# Searching crystals of space group C2/m for a given density of states near the Fermi level

Target: a density of states near the Fermi level of 0.540 states/eV per atom, with a tolerance of 0.020 states/eV per atom, from a pool of 9 crystals of space group C2/m. We calculate candidates one by one with PW91 in FLEUR. The crystal structures were relaxed beforehand with PBEsol, a different method from the one used here.

The mean atomic mass of each candidate is already known and listed here.

```
candidate	mean atomic mass (u)
V3Se4	66.96
PtGe3Te2Se2	103.26
Ta2W3	182.68
WMoSi4	65.36
CrWB8	32.23
Ta3W4	182.60
InSn	116.76
V3Te4	94.75
Al2W3	121.10
```

For crystals of space group C2/m, earlier results point to a pattern: when the mean atomic mass is higher, the density of states near the Fermi level is mostly higher as well. We choose candidates with that in mind.

1. For Al2W3, the first candidate, the density of states near the Fermi level is 0.395 states/eV per atom.
2. That is too low, so the next pick has a higher mean atomic mass: Ta3W4, at 182.60 u. It gives 0.532 states/eV per atom.

The search stops with this crystal, since it is the one we were looking for.